Among 9 crystals of space group Pmmm, a lattice parameter a of 3.719 Å, within 0.030 Å, is sought. Each candidate is calculated in turn with LAK in VASP.

Known mean atomic mass of the candidates:

```
candidate   mean atomic mass (u)
TaAlB4                     41.86
HfTi2TaSi4                 70.94
CoIrRuW                   134.02
Zr3GeO8                    39.52
HfTiO4                     48.39
NbAlB4                     27.19
VAlB4                      20.19
ZrTiSiGe                   59.95
HfTi2SiO8                  35.86
```

Among crystals of space group Pmmm, those with a higher mean atomic mass have mostly had a larger lattice parameter a in earlier results, and the search uses this. Starting with VAlB4 gives a lattice parameter a of 2.974 Å. The value falls short of the target, so the next candidate has a higher mean atomic mass. HfTi2TaSi4, at 70.94 u, gives 3.677 Å. The value lies below the target, so CoIrRuW is chosen for its higher mean atomic mass, 134.02 u. It yields 3.722 Å. After three runs, CoIrRuW meets the target with 3.722 Å.